Calculations at the PET-MAD-S 1.6 level in UPET 0.3.1 are used here to find, one by one, which of 9 crystals that contain aluminium has an elastic constant C33 of 600 GPa, within 2 GPa.

Earlier calculations already provide mean nearest-neighbour distance for all candidates, summarised in this table.

```
candidate            mean nearest-neighbour distance (Å)
Al3GaInP5 (R3m)                                    2.381
Al2In3Sb4P (R3m)                                   2.671
Al4In4SbAs3P4 (R3m)                                2.448
Al7AsP6 (R3m)                                      2.375
Al2GaIn2P5 (R3m)                                   2.400
GaAlN2 (R-3m)                                      2.047
ScAlP2 (P-4m2)                                     2.438
Li6Mg5Al (P3m1)                                    2.878
AlIn4As5 (R3m)                                     2.581
```

For crystals that contain aluminium, earlier results indicate that elastic constant C33 mostly falls where mean nearest-neighbour distance is larger. The search uses this to pick candidates.

The search begins with Al3GaInP5, which gives 158 GPa.

Too low. Next is GaAlN2, whose mean nearest-neighbour distance of 2.047 Å is smaller, with a result of 601 GPa.

This crystal is the one that was looked for, and the search ends here.